# Density across crystals of space group Pnma that contain oxygen: looking for a match to the target

Which of 10 crystals of space group Pnma that contain oxygen has a density of 4.112 g/cm³, within 0.090 g/cm³? The density was calculated with MACE-MPA-0 in MACE 0.3.16, one candidate at a time. We already know the mean atomic mass for all candidates, as shown below.

| candidate | mean atomic mass (u) |
|---|---|
| LaYO3 | 55.2 |
| LiMnPO4 | 22.4 |
| CaSiO3 | 23.2 |
| SrZnO2 | 46.2 |
| CaRuO3 | 37.8 |
| CaGeO3 | 32.1 |
| SrGaBO4 | 33.2 |
| CaCO3 | 20.0 |
| MgRuO3 | 34.7 |
| Cs3ClO | 90.0 |

Earlier results for crystals of space group Pnma that contain oxygen show that those with a higher mean atomic mass mostly have a higher density. This guides the choice of the next candidate. The search begins with LiMnPO4, which gives 3.282 g/cm³. Too low, so we looked for a higher mean atomic mass. The choice is CaRuO3, whose mean atomic mass is 37.8 u, and the result is 5.368 g/cm³. Drawing a straight line through the two most recent results gives a mean atomic mass of roughly 28.5 u. Among those left, CaGeO3 (32.1 u) is nearest, and its result is 4.954 g/cm³. The result lies above the target. We therefore moved to a lower mean atomic mass and tried CaSiO3 (23.2 u), which gives 4.115 g/cm³. That matches the target of 4.112 g/cm³, and the search ends with this crystal.